### Finding the strain along a shortest lattice vector under uniaxial stress that gives InSe (single layer) a wanted minimum direct gap

For InSe (single layer), we look for the strain along a shortest lattice vector under uniaxial stress that brings the minimum direct gap to 1.446 eV, within 0.007 eV. Each setting is calculated with PBEsol, using FLEUR MaX-R8.1. All structures used here come from an earlier relaxation with r2SCAN. The available settings are -0.8, 0, +0.8 and +1.6 %. Runs at other values are not possible.

We start at +0.8 % and obtain 1.496 eV.

This is too high, and one run does not show which way to go, so a second run is made at +1.6 %. It gives 1.447 eV.

With this, the target 1.446 eV is met within the tolerance. The search is complete.